In this exercise we look for the pressure at which ZrHfO4 (P-4m2) has a lattice parameter c of 5.0007 Å, within 0.0050 Å. The calculations are done with LDA in Quantum ESPRESSO. Runs are available only at 0, 2.5, 5 and 10 GPa, and no intermediate settings may be used.

A first calculation at 2.5 GPa yields 5.0710 Å. So far the value is too high. Since pressure usually shortens the lattice parameters, the next setting should lie on the side that corrects this, and we therefore try 5 GPa, which gives 5.0465 Å. From a linear estimate through the last two runs, the target should lie near 9.7 GPa. The closest setting on offer is 10 GPa, which gives 5.0028 Å. The result lies within the tolerance, and the search for 5.0007 Å is complete after three runs.